## Finding a crystal with a given maximum zone-centre phonon frequency without LO shift among crystals that contain calcium

I wanted to find which of 12 crystals that contain calcium has a maximum zone-centre phonon frequency without LO shift of 306 cm⁻¹, within 20 cm⁻¹, calculating the maximum zone-centre phonon frequency without LO shift for one candidate at a time with PBEsol in VASP 6.6.1. The bulk modulus of each candidate is known from earlier calculations and is listed below.

| candidate | structure | bulk modulus (GPa) |
|---|---|---|
| CaZn5 | P6/mmm | 73.0 |
| CaMg2BiP | P3m1 | 47.2 |
| CaYAsS | P4/mmm | 71.6 |
| CaZn3O4 | Amm2 | 110.0 |
| CaMg2CdO4 | Cm | 100.7 |
| Ca6GeSnO2 | P4/mmm | 61.6 |
| CaSO4 | F-43m | 47.9 |
| CaAuSb | P6_3/mmc | 59.1 |
| CaLa | P4/mmm | 24.1 |
| Ca2SbI | R-3m | 27.9 |
| CaAlAs | P3m1 | 48.8 |
| CaMgO2 | R-3m | 132.5 |

I guide the choice by a trend seen in earlier results for crystals that contain calcium: those with a higher bulk modulus mostly have a higher maximum zone-centre phonon frequency without LO shift.

My first calculation was for CaSO4. It gave 1081 cm⁻¹. Since the value exceeds the target, I took Ca2SbI, whose bulk modulus is lower at 27.9 GPa. The result was 205 cm⁻¹. Since the value falls short of the target, I took CaMg2BiP, whose bulk modulus is higher at 47.2 GPa. The result was 292 cm⁻¹. With this result inside the tolerance, I have found the crystal, after three runs.